Pressure as a means of setting the lattice parameter c of LaNi5 (P6/mmm)

Calculations with PBEsol, run in GPAW 26.7.0, are used to locate the pressure at which the lattice parameter c of LaNi5 (P6/mmm) comes to 3.9241 Å, with a tolerance of 0.0050 Å. Calculations are available at 0, 4, 8 and 16 GPa and at no other settings.

Starting at 16 GPa gives a value of 3.8252 Å. With the current result too low, the next step follows from the fact that pressure usually shortens the lattice parameters. That step is 4 GPa, and its value is 3.8935 Å. A linear estimate from the last two results puts the target near −1.4 GPa. The closest setting that can be used is 0 GPa, where the result is 3.9211 Å. That is close enough to the target of 3.9241 Å, so no further run is needed.